Which pressure gives VSnS4 (Cmmm) a lattice parameter c of 3.7432 Å? We accept results within 0.0008 Å. The calculations use SIESTA 5.4.2 with AM05. The available settings are 0, 0.5, 1, 1.5 and 2 GPa. Runs at any other setting are not possible.

The first run, at 0 GPa, gives 3.7546 Å.

From physics we know that pressure usually shortens the lattice parameters. The current value is too high, so we move to 0.5 GPa. The result is 3.7508 Å.

A straight line through the last two runs reaches the target at about 1.50 GPa. The nearest available setting is 1.5 GPa. It gives 3.7427 Å.

The result lies within the tolerance of the target value. We stop.